### Selecting among crystals with the Heusler structure by elastic constant C44

Which of 10 crystals with the Heusler structure has an elastic constant C44 of 52 GPa, within 4 GPa? The candidates were calculated one at a time with r2SCAN in the unnamed code to answer this. The table below lists the mean nearest-neighbour distance of each candidate, as known from earlier calculations.

| candidate | mean nearest-neighbour distance (Å) |
|---|---|
| AlFeCo2 | 2.4501 |
| InFeCo2 | 2.5721 |
| GaFeCo2 | 2.4560 |
| PtWGe2 | 2.6952 |
| ZrNbMo2 | 2.8329 |
| AlNi2W | 2.5389 |
| TiAlNi2 | 2.5318 |
| MnGaCo2 | 2.4581 |
| AlRu2Mo | 2.6328 |
| Ti2NbPt | 2.7422 |

Earlier results for crystals with the Heusler structure show that those with a larger mean nearest-neighbour distance mostly have a lower elastic constant C44, and this guided the choice of candidates.

Starting with AlNi2W, the calculation yields 118 GPa. Being too high, the result leads to PtWGe2, a candidate with a larger mean nearest-neighbour distance of 2.6952 Å. Its calculation gives 49 GPa. That matches 52 GPa within the tolerance, so this crystal is the one being looked for.